The question here is which biaxial strain in the (0001) plane sets the volume per atom of Hf3Ge3N8 (P-6) to 14.47 Å³, within 0.03 Å³, and we answer it with PET-OMat-S+D3(BJ) calculations in UPET. Only the settings -3, -2, -1 and 0 % are open to calculation.

At 0 %, the first run yields 14.66 Å³. So far the result is too high, and stretching a crystal usually gives it more volume. The search therefore continues with -2 % and obtains 14.27 Å³.

Drawing a straight line through the last two results, we expect the target at about -1.0 %. The nearest setting, -1 %, yields 14.46 Å³. The result meets the target within the tolerance, and the search stops after three runs.